At what strain along [11-20] under uniaxial stress does the Fermi velocity of TaNbC2 (R-3m) come to 7.50 ×10⁵ m/s, give or take 0.03 ×10⁵ m/s? This search answers the question with PBEsol calculations run in VASP. Runs are available at 0, +1, +2 and +3 % and at no other settings.

A first calculation at +1 % returns 7.57 ×10⁵ m/s. The result is too high, but a single run says nothing about which way to go. A second run at +3 % gives 7.31 ×10⁵ m/s.

At +2 %, the available setting closest to the linear estimate of +1.5 % from the last two runs, the result is 7.44 ×10⁵ m/s. We therefore have to stop without a setting that meets the target. The results for +1 % and +2 % bracket the target of 7.50 ×10⁵ m/s, but both miss the tolerance. +2 % comes closest, giving 7.44 ×10⁵ m/s. A straight line between the two results crosses the target at about +1.5 %.